Determination of the biaxial strain in the (010) plane yielding a specified mean nearest-neighbour distance for ThOs2B2 (Fddd)

A mean nearest-neighbour distance of 2.260 Å, within 0.001 Å, was sought for ThOs2B2 (Fddd) by varying the biaxial strain in the (010) plane. All runs were performed with r2SCAN in the unnamed plane-wave code. Calculations can be performed only at the following settings: 0, +0.5, +1 and +1.5 %.

The calculation at 0 %, the first of the series, gave 2.251 Å. The result up to this point was too low. This, together with the fact that stretching a crystal usually moves its atoms apart, led to +1 % being calculated next, and 2.260 Å was obtained. This lies within the tolerance, and the search was ended after two runs.